## The strain along [100] under uniaxial stress at which TaNb3As2P2 (Cm) reaches a chosen volume per atom

The question is which strain along [100] under uniaxial stress gives TaNb3As2P2 (Cm) a volume per atom of 16.92 Å³, to within 0.01 Å³, and it is answered by PBE calculations in GPAW 26.7.0. Calculations are available only at -0.8, 0, +0.8 and +1.6 %, so the answer has to be chosen from among these settings.

The search opens with a run at 0 %, which gives 16.79 Å³. The result up to now is too low. It is known that stretching a crystal usually gives it more volume, so the setting should be changed in that sense, and we therefore try +1.6 %, obtaining 16.92 Å³. This is within the tolerance, so the search ends here after two runs.